Identifying a crystal with a specified transverse speed of sound among crystals that contain nitrogen

Calculations with PBEsol in VASP were used to find which of 9 crystals that contain nitrogen has a transverse speed of sound of 5.56 km/s, within 0.09 km/s. We calculated one candidate at a time. The mean atomic mass of each candidate is already known and is listed below.

| candidate | mean atomic mass (u) |
|---|---|
| ScAl2Ga3N6 (P-4m2) | 32.68 |
| Zr2TiNbN4 (P-6m2) | 47.41 |
| Hf3VN4 (Pm-3m) | 80.31 |
| Ga2PN (P3m1) | 46.11 |
| Zr4C3N (Pm-3m) | 51.87 |
| Y2ScAlN4 (R3m) | 38.22 |
| AlB2N3 (P3m1) | 15.10 |
| BaTaNO2 (P4mm) | 72.86 |
| Al5GaN6 (R3) | 24.06 |

In earlier results for crystals that contain nitrogen, crystals whose mean atomic mass is higher mostly have a lower transverse speed of sound. We rely on this trend when selecting candidates.

We started with Ga2PN, which gave 3.39 km/s. To raise the result, the next candidate needed a lower mean atomic mass. AlB2N3, with 15.10 u, gave 7.48 km/s. The last two results define a straight line that reaches the target at a mean atomic mass of about 29.66 u. The nearest remaining candidate, ScAl2Ga3N6 with 32.68 u, gave 4.08 km/s. A straight line through the last two results puts the target at a mean atomic mass of about 25.03 u. Of the remaining candidates, Al5GaN6 comes nearest, at 24.06 u, and it gave 5.58 km/s. It is therefore the crystal that was looked for. The search required four runs.